Which of 13 crystals of four elements has a band gap of 4.2 eV, within 0.2 eV? The band gap is calculated for one candidate at a time with CAM-B3LYP in VASP 6.6.1. All structures used here had first been relaxed with r2SCAN. The following table gives the known mean atomic mass of every candidate.

```
candidate    structure  mean atomic mass (u)
ZnAlSbS            R3m                  61.5
Al2InAsP2         Imm2                  50.9
GaInAg2S4        I-42m                  66.1
AlGaIn2O6        P-6m2                  42.2
In3SbAsP            Cm                  95.4
AlGa4In3As8         Pm                  78.1
ZnAlAsS            R3m                  49.8
Cu2HgGeS4          I-4                  66.1
Al2CuAuTe4         I-4                 103.1
Al4CdAs4Te         R3m                  64.8
ZrHf2GeO8         C2/m                  54.1
YGaIn2O6         P-6m2                  48.4
Cd3HgTe2Se2       P3m1                 118.9
```

Within crystals of four elements, earlier work shows that a smaller band gap is mostly found together with a higher mean atomic mass, and candidates are chosen accordingly. Starting with Al4CdAs4Te, one obtains 5.0 eV. The result exceeds the target. The next candidate is therefore AlGa4In3As8, whose mean atomic mass is higher at 78.1 u, and it yields 3.0 eV. The result falls short of the target. The next candidate is therefore GaInAg2S4, whose mean atomic mass is lower at 66.1 u, and it yields 4.2 eV. This crystal meets the target within the tolerance and is the one sought, found after three runs.